## Tuning the minimum direct gap of GaP (wurtzite) by strain along [1-100] under uniaxial stress

The aim is to find the strain along [1-100] under uniaxial stress at which GaP (wurtzite) has a minimum direct gap of 1.122 eV, within 0.008 eV. Method: WC in ABINIT. All geometries come from an earlier relaxation with PBEsol. The available settings are 0, +0.5, +1 and +1.5 %, and no others can be run.

The search starts at 0 %, with a result of 1.285 eV.

Starting at the extreme setting left a value that is too high. Every remaining setting lies on one side. The next run uses +0.5 % and gives 1.232 eV.

The last two results, joined by a straight line, hit the target at about +1.54 %. A run at +1.5 %, the nearest setting, gives 1.122 eV.

This meets the target of 1.122 eV within the tolerance, and the search ends after three runs.